At which biaxial strain in the (111) plane does the strain normal to the plane of YZn (CsCl type) reach −1.126 %, within 0.100 %? This is answered by calculations with PET-MAD-S 1.6 in UPET. The setting can take only the values -2, -1, +1 and +2 %, and each run uses one of these.

Starting at +1 %, the calculation gives −0.603 %.

The value so far is too high. Since a crystal that is stretched in a plane usually gets thinner across it, the next setting is +2 %, which gives −1.181 %.

This agrees with the target of −1.126 % to within the tolerance, which ends the search after two runs.